For MgZnO2 (P-6m2), the aim is a minimum direct gap of 4.9 eV within 0.1 eV. The thickness of a film with (11-20) faces is varied, and each setting is calculated with GLLB-SC in GPAW 26.7.0. These calculations start from structures that had previously been relaxed with PBE. Only the settings 3.5, 5.3, 7 and 8.8 Å were available for the runs.

The first run, at 8.8 Å, gives 4.1 eV. The starting setting was at one end of the range, and the value it produced is too low. This leaves only settings on one side to try. We therefore continue with 7 Å, which yields 4.2 eV.

The direction was right and the step too short. A run further on, at 5.3 Å, gives 4.3 eV. Going further in the same direction, to 3.5 Å, gives 4.9 eV. This is within the tolerance of the target, so the search ends here.

For reference, every run from the preceding steps is collected here in chronological order.

| thickness (Å) | minimum direct gap (eV) |
|---|---|
| 8.8 | 4.1 |
| 7 | 4.2 |
| 5.3 | 4.3 |
| 3.5 | 4.9 |